The aim is to identify, among 14 crystals that contain phosphorus, a crystal with a maximum zone-centre phonon frequency without LO shift within 5 cm⁻¹ of 310 cm⁻¹. The maximum zone-centre phonon frequency without LO shift is obtained with GFN1-xTB in tblite for a single candidate at a time. For each of the candidates, the bulk modulus is already known from previous calculations and is shown below.

```
candidate,structure,bulk modulus (GPa)
Al4As3P,R3m,67.8
Ga4SbAsP2,Cm,62.2
Al7AsP6,R3m,68.8
AlGa5As5P,Pm,56.9
Al8AsP7,R3,65.7
Al5GaP5N,Cm,71.0
AlIn6As3P4,R3m,60.9
Al6AsP5,C222,69.6
In5As2P3,C2,61.2
In3TlAs3P,Amm2,52.1
Al8As7P,Pmm2,68.3
In3AsP2,Imm2,62.3
Al8AsP7,Pmm2,68.8
Al5AsP3N,Imm2,72.2
```

The choice follows a trend seen in earlier results for crystals that contain phosphorus, in which a higher bulk modulus mostly goes with a higher maximum zone-centre phonon frequency without LO shift. The first candidate is Al6AsP5, for which the maximum zone-centre phonon frequency without LO shift comes out as 404 cm⁻¹. As the result exceeds the target, the next candidate should have a lower bulk modulus. AlIn6As3P4, with 60.9 GPa, gives 372 cm⁻¹. This is too high, so a crystal with a lower bulk modulus is taken next: In3TlAs3P, whose bulk modulus is 52.1 GPa. It gives 313 cm⁻¹. The search thus ends with this crystal, whose value matches the target of 310 cm⁻¹ within the tolerance.